We look for the biaxial strain in the (0001) plane at which La3YO6 (R-3) has a mean nearest-neighbour distance of 2.3286 Å, within 0.0006 Å. The runs use MACE-MPA-0 in MACE. The calculations are restricted to the settings -3, -2, -1 and 0 %.

Starting at 0 % gives 2.3302 Å.

The last result is too high, and stretching a crystal usually moves its atoms apart. Accordingly, -1 % is tried next. It yields 2.3287 Å.

The result lies within the tolerance, and the search stops here, after two runs.